At which pressure would the lattice parameter b of TaNb2VN4 (Pmm2) come to 5.5794 Å, within 0.0020 Å? We answered this with PBEsol runs in GPAW 26.7.0. Runs were possible only at 0, 3, 6 and 9 GPa.

The first run, at 0 GPa, gave 5.6172 Å. 6 GPa came next and gave 5.5909 Å. It was chosen because the value had been too high and pressure usually shortens the lattice parameters. A straight line through the last two runs reached the target at about 8.6 GPa. The nearest available setting was 9 GPa, which gave 5.5781 Å. The value was within the tolerance, which ended the search.

All runs are collected in the following table in the order they were carried out.

| pressure (GPa) | b (Å) |
|---|---|
| 0 | 5.6172 |
| 6 | 5.5909 |
| 9 | 5.5781 |